## Tuning the density of BaSrTi2O6 (Pmm2) by strain along [001] under uniaxial stress

For BaSrTi2O6 (Pmm2), we look for the strain along [001] under uniaxial stress that brings the density to 5.45 g/cm³, allowing a tolerance of 0.01 g/cm³. Each run is a calculation with PET-MAD-S 1.6 in UPET. It is worth stating the constraint explicitly: the only settings available for runs are 0, +0.8, +1.6 and +2.4 %.

We begin at 0 % and obtain 5.55 g/cm³. The value so far is too high. Since stretching a crystal usually lowers its density, the next setting should lie on the side this indicates, and so we take +0.8 %, which gives 5.52 g/cm³. The straight line through the two most recent results crosses the target close to +2.67 %. So we run at +2.4 %, the nearest setting, and get 5.45 g/cm³. That lies within the tolerance of the target, so the search ends here.